# Finding the biaxial strain in the (001) plane that gives FeNi2MoP2 (Amm2) a chosen density

The question here is which biaxial strain in the (001) plane brings the density of FeNi2MoP2 (Amm2) to 8.12 g/cm³ within 0.02 g/cm³. It is answered with PBEsol calculations in VASP 6.6.1. The choice is limited to -2, -1, 0, +1 and +2 %, because runs were possible only at these settings.

A first run at 0 % results in 8.05 g/cm³.

Up to this point the value was too low. It is known that stretching a crystal usually lowers its density, so the search moved to −1 % and obtained 8.13 g/cm³. The result lies close enough to 8.12 g/cm³ to count as a match, and the search stopped here.